## Share of Al replaced by In as a handle on the band gap of GaAlSb2 (R3m)

Let's find, for GaAlSb2 (R3m), the share of Al replaced by In at which the band gap is 1.22 eV, allowing 0.04 eV either way. The calculations are done with HSE06 in the unnamed plane-wave code. One thing to keep in mind is that the structures were relaxed beforehand with a different method, LDA. Before guessing, remember that the setting can only be 0, 25, 75 and 100 %, because those are the runs we are able to do.

At 25 %, the first calculation comes out at 1.01 eV. This falls short of the target. One result alone doesn't tell us which way to go, so a second run at 100 % follows and gives 0.37 eV. A linear estimate from the last two runs points to about 0 %. Taking the nearest available setting, 0 %, we get 1.23 eV. Close enough to 1.22 eV, and the search ends after three runs.